### Search over strain along [010] under uniaxial stress for a target volume per atom of CuP2 (P2_1/c)

Runs with PBEsol in the unnamed code were carried out on CuP2 (P2_1/c) to find the strain along [010] under uniaxial stress that gives a volume per atom of 15.72 Å³, within 0.01 Å³. Runs are possible at 0, +0.8, +1.6 and +2.4 % and at no other settings.

A first run was made at +0.8 %, giving 15.65 Å³.

Because stretching a crystal usually gives it more volume, a value that is too low indicates on which side the next setting should lie. The run is therefore made with +1.6 %. It gives 15.69 Å³.

According to a straight line through the last two points, the target lies at about +2.20 %. A run at the nearest setting, +2.4 %, yielded 15.74 Å³.

The search is concluded without a suitable setting being found. The target, 15.72 Å³, falls between the results for +1.6 % and +2.4 %, but both lie outside the tolerance. The best result is 15.74 Å³, obtained with +2.4 %, and the target would be reached at about +2.08 % by linear interpolation.